The question here is which of 12 crystals that contain germanium has a band gap of 5.14 eV, within 0.20 eV. We calculate the band gap for one candidate at a time, using PBE0 in VASP. The crystal structures had been relaxed with r2SCAN before these calculations. The mean atomic mass is known beforehand for all candidates and is given in the following table.

```
candidate       structure  mean atomic mass (u)
HfSiGeSnO8           Cmmm                    44
SiGe5P8                Pm                    46
Zr2TiGeO8              Cm                    36
ZrHf2GeO8              Cm                    54
ZnCu2GeTe4          I-42m                    97
TiPdGe       half-Heusler                    76
Ge8Te3Se2S3          C2/m                    76
WGeO5                  Pm                    48
HfSi2GeO8             P-1                    36
Cd2SiGeP4             I-4                    56
GeSnO4               P312                    43
SiGe          zinc blende                    50
```

In crystals that contain germanium, as earlier results show, the band gap mostly decreases as the mean atomic mass becomes higher. This served as our guide in the search.

Our first candidate, Cd2SiGeP4, gives a band gap of 2.72 eV. The last result falls short, so we go to Zr2TiGeO8, where the mean atomic mass is lower (36 u). The calculation gives 5.49 eV. To bring the value down, we take GeSnO4, which has a higher mean atomic mass (43 u). This gives 5.05 eV. This crystal is the one the search was after. Finding it took three runs in total.